### Tuning the lattice parameter a of ZrRu (CsCl type) by pressure

This experiment determines, with PBE in Quantum ESPRESSO 7.5, the pressure at which ZrRu (CsCl type) has a lattice parameter a within 0.0060 Å of 3.2223 Å. No setting other than 0, 3, 6 and 12 GPa can be used in the runs.

Starting at 3 GPa, the calculation yields 3.2514 Å. The current result is too high. It is known that pressure usually shortens the lattice parameters, so the search moves to 6 GPa, where the value is 3.2353 Å. Right direction, insufficient step. Next run at 12 GPa: 3.2059 Å. At this point the search stops without success. The results for the adjacent settings 6 GPa and 12 GPa lie on either side of the target of 3.2223 Å, but neither is within the tolerance. Setting 6 GPa is the closer, with 3.2353 Å. Drawing a straight line between the two results gives about 8.7 GPa for the target.